For Hf2Ti3O10 (R-3m), the pressure is varied until the density lies within 0.020 g/cm³ of 7.454 g/cm³. The density at each setting is calculated with PBE in Quantum ESPRESSO 7.5. Runs are available only at 0, 5, 10 and 15 GPa.

We begin at 0 GPa and obtain 7.309 g/cm³. Because pressure raises the density, a value that is too low calls for a move toward 10 GPa. That run gives 7.590 g/cm³. A linear estimate from the last two runs puts the target near 5.2 GPa. The closest setting available is 5 GPa, and it yields 7.454 g/cm³. The search is complete after three runs, since this value is within the tolerance.